The goal is a band gap of 1.449 eV, within 0.050 eV, among 9 crystals of space group R3m. Each candidate is calculated in turn, using HSE06@PBE in GPAW. Geometries were relaxed with PBE before the runs reported here. Known values of mean atomic mass for all candidates:

\begin{tabular}{lr}
\hline
candidate & mean atomic mass (u) \\
\hline
ZrSeS & 67 \\
Li4Y3GaSe8 & 62 \\
BaCdSO & 74 \\
SiSnC2 & 43 \\
CdPbTeSe & 132 \\
InBN2 & 38 \\
MgCdSe2 & 74 \\
CdHgS2 & 94 \\
CdPbTeS & 120 \\
\hline
\end{tabular}

Earlier results for crystals of space group R3m show that those with a higher mean atomic mass mostly have a smaller band gap. This guides the choice of candidates. The first candidate is InBN2, with a band gap of 1.807 eV. Too high. Moving to a higher mean atomic mass, we try Li4Y3GaSe8 (62 u) and get 1.464 eV. With this result, the crystal that was looked for is found after two runs.